## Progress report: searching crystals of space group Amm2 that contain phosphorus for a chosen lattice parameter a

We are looking for a crystal among 8 crystals of space group Amm2 that contain phosphorus whose lattice parameter a is 3.9273 Å, to within 0.0100 Å. Each candidate is calculated with LDA in VASP, one after the other. For each candidate we already know the mean atomic mass, as shown below.

```json
[
  {"candidate": "In4P3N", "mean atomic mass (u)": 70.8},
  {"candidate": "Ga4P3N", "mean atomic mass (u)": 48.2},
  {"candidate": "Al4P3N", "mean atomic mass (u)": 26.9},
  {"candidate": "Ga4SbP3", "mean atomic mass (u)": 61.7},
  {"candidate": "Al2Ga2P3N", "mean atomic mass (u)": 37.5},
  {"candidate": "In4AsP3", "mean atomic mass (u)": 78.4},
  {"candidate": "Ga4AsP3", "mean atomic mass (u)": 55.8},
  {"candidate": "Ga3InAs2P2", "mean atomic mass (u)": 67.0}
]
```

Within crystals of space group Amm2 that contain phosphorus, earlier results link a higher mean atomic mass to a larger lattice parameter a in most cases. This relation shapes the choice of candidates. A first run for Al4P3N yields 3.6401 Å. Since the value is too low, we picked Ga4AsP3, which has a higher mean atomic mass of 55.8 u. The result is 3.8537 Å. From a linear estimate through the last two points, the target corresponds to a mean atomic mass near 65.8 u. The closest candidate left is Ga3InAs2P2, at 67.0 u, which yields 3.9690 Å. The last two results define a straight line that reaches the target at a mean atomic mass of about 62.9 u. Among those left, Ga4SbP3 is closest (61.7 u), and its result is 3.9313 Å. This is within the tolerance, so this crystal is the one sought.